WP (WC type): reaching a target Fermi velocity by varying the strain along [11-20] under uniaxial stress

For WP (WC type), the strain along [11-20] under uniaxial stress is changed until the Fermi velocity comes to 6.32 ×10⁵ m/s, within 0.02 ×10⁵ m/s. Method: PBE. Program: VASP. Runs are available only at -2, -1, 0, +1 and +2 %.

First run: 0 %, giving 6.57 ×10⁵ m/s. The value is above the target. With one run the direction is not known, so the second run is at +2 %. Result: 6.32 ×10⁵ m/s. That is close enough to 6.32 ×10⁵ m/s. Search done after two runs.